We have 12 crystals of space group P-6m2 and want one whose maximum zone-centre phonon frequency without LO shift is 613 cm⁻¹, plus or minus 20 cm⁻¹. One candidate at a time, we calculate it with PET-OMat-S in UPET 0.3.1. The table below lists the volume per atom for every candidate, taken from earlier calculations.

```
candidate,volume per atom (Å³)
KTiAsCl2,28.3
TaCoN2,10.2
Rb2HfCdS4,32.3
TaNb4C5,11.7
Ge3C,18.1
In2NiSnO6,13.0
W4MoN5,10.3
HgPb5S6,32.0
Cu2AgSb,18.2
TiCo6Si2Ge4,12.6
VAlHN2,9.0
TaZnN2,10.7
```

So for crystals of space group P-6m2, the earlier results suggest a rule: when the volume per atom is larger, the maximum zone-centre phonon frequency without LO shift is mostly lower. We use that to pick candidates.

We start with VAlHN2, and its maximum zone-centre phonon frequency without LO shift comes out at 1552 cm⁻¹. The value is above the target, so we move to HgPb5S6, with its larger volume per atom of 32.0 Å³. It gives 242 cm⁻¹. The value is below the target, so we move to Cu2AgSb, with its smaller volume per atom of 18.2 Å³. It gives 226 cm⁻¹. The rule of thumb doesn't hold for Cu2AgSb: the result got further from the target, so other things matter besides the volume per atom. We're under the target, so the next candidate should have a smaller volume per atom. TaCoN2 has 10.2 Å³, and it comes out at 612 cm⁻¹. Since the result is within the tolerance of the target value, this is the crystal we wanted.